Which of the crystals that contain nickel meets a target mean nearest-neighbour distance

Here the question is which of 15 crystals that contain nickel reaches a mean nearest-neighbour distance of 2.530 Å, within 0.010 Å. We answer it by calculating one candidate after another with MACE-MPA-0 in MACE.

The table below lists the mean atomic mass of each candidate, which is already known.

```
candidate,mean atomic mass (u)
Fe4Ni4Ir (I4/mmm),72
CoNi2Pt3 (P4/mmm),127
HfNiGe2 (Pmn2_1),96
YNi5 (P6/mmm),64
MnFeNiPt (Pmmm),91
TiCo2Ni (P4/mmm),56
Co6NiPtSi8 (R3),52
Ti2Ni (P-3m1),51
Ni2Cu5 (C2/m),62
Mn3Ni3Sn2 (Pm),72
Ni4AgAuSn2 (P4/mmm),97
La2ZnNiSb4 (P-4m2),111
Ni7Si4 (P-6m2),48
CoNiIr2Ru4 (P4/mmm),113
Fe2CoNi2Pd2Pt (Pmmm),87
```

For crystals that contain nickel, earlier results link a higher mean atomic mass to a larger mean nearest-neighbour distance in most cases, and the search relies on this link. First in line is YNi5, with a calculated mean nearest-neighbour distance of 2.493 Å. That is too low, so the next candidate has a higher mean atomic mass: Fe4Ni4Ir, at 72 u. It gives 2.531 Å. The search therefore ends with this crystal, after two runs.